# Point defects in crystals that contain sulfur screened by change in volume per atom

We seek, among 9 point defects in crystals that contain sulfur, one whose change in volume per atom is −0.7 % within 0.1 %, calculating the change in volume per atom of one candidate at a time with PBE+D3(BJ) in VASP. Earlier calculations give the following values of distance to the site's neighbours for the candidates.

| candidate | crystal structure | defect | mean distance to neighbours (Å) |
|---|---|---|---|
| MoS2 | P6_3/mmc | As-doped, +0.75% biaxial strain in the (0001) plane, cell of 24 atoms | 2.53 |
| ReMo3Se3S5 | Pm | As-doped, cell of 24 atoms | 2.55 |
| Al2SeS | P-6m2 | Sn-doped, cell of 32 atoms | 2.58 |
| TiSnSeS3 | P3m1 | 16.7% As | 2.61 |
| Mo4Se3S5 | P3m1 | As-doped, cell of 36 atoms | 2.54 |
| Mo2SeS3 | Pmm2 | Sb-doped, cell of 24 atoms | 2.76 |
| TaWSeS3 | P3m1 | V-doped, cell of 24 atoms | 2.39 |
| PtSn2Se4S2 | Cm | P-doped, cell of 27 atoms | 2.48 |
| WMo3TeS7 | P3m1 | Sb-doped, cell of 36 atoms | 2.82 |

For point defects in crystals that contain sulfur, earlier results indicate that distance to the site's neighbours and change in volume per atom mostly rise together: a larger distance to the site's neighbours usually means a larger change in volume per atom. The next candidate is picked on this basis.

First candidate: P-doped PtSn2Se4S2, with a change in volume per atom of −2.9 %. Too low. Next candidate, larger in distance to the site's neighbours: TiSnSeS3 with 16.7% As (2.61 Å), with −0.7 %. This meets the target of −0.7 %, so the search ends with this crystal.